The biaxial strain in its plane at which the band gap of Pt3SeS5 (single layer) reaches 1.597 eV, within 0.008 eV, is sought. It is determined by calculations with PBE in VASP. The available settings are restricted to 0, +0.75, +1.5 and +2.25 %.

Starting at 0 %, the calculation yields 1.696 eV. The first run was made at an extreme of the available settings, and the value obtained was too high. Only the settings on one side therefore remain, and +0.75 % is taken next. It gives 1.646 eV.

The last two runs, joined by a straight line, put the target at roughly +1.48 %. The run is made at +1.5 %, the nearest available setting, and gives 1.592 eV. The tolerance is met, and no further runs are needed. In all, three runs were made.